Task: tune the biaxial strain in the (001) plane until Mg3BN3 (P4/mmm) has a minimum direct gap of 1.55 eV, within 0.01 eV. All runs are mBJ in VASP. All geometries had been relaxed with r2SCAN before this step. The available settings are limited to -3, -2, -1 and 0 %, and the answer must be sought among these.

We started at −1 % and got 1.46 eV. That is too low, and one run doesn't show which way to go, so we tried 0 % next. It gives 1.37 eV. A straight line through the last two runs hits the target at about −2.0 %. The nearest available setting is −2 %, which gives 1.55 eV. Close enough to 1.55 eV, so we're done.